Which of 10 crystals that contain tin reaches a bulk modulus of 40.13 GPa, within 5.00 GPa? We answer this with PET-OMAD-S in UPET, calculating one candidate at a time. The following table lists the volume per atom for each candidate, taken from earlier calculations.

| candidate | structure | volume per atom (Å³) |
|---|---|---|
| Pt2Sn2SeS7 | Cm | 22.17 |
| Si4Ge6SnPb | Pm | 23.84 |
| Be2GeSnP4 | I-4 | 18.39 |
| BaSn | Cmcm | 38.18 |
| WSiSn | Cm | 16.30 |
| TiSnSe4 | Imma | 23.92 |
| GeSn2C | Pmn2_1 | 21.25 |
| Cu3Ag3Sn2 | Pm | 16.02 |
| MgZnSn | half-Heusler | 21.26 |
| Mo6SnAs | Pm-3 | 15.51 |

In earlier results, crystals that contain tin whose volume per atom is larger mostly show a bulk modulus that is lower. The choice of candidates relies on this.

The search begins with Cu3Ag3Sn2, which gives 102.82 GPa. To bring the value down, the next candidate is MgZnSn, with a larger volume per atom of 21.26 Å³. It gives 54.61 GPa. From a straight line through the last two points, the target lies at a volume per atom near 22.83 Å³. The nearest remaining crystal, Pt2Sn2SeS7 at 22.17 Å³, returns 41.49 GPa. With this result inside the tolerance, the search is complete.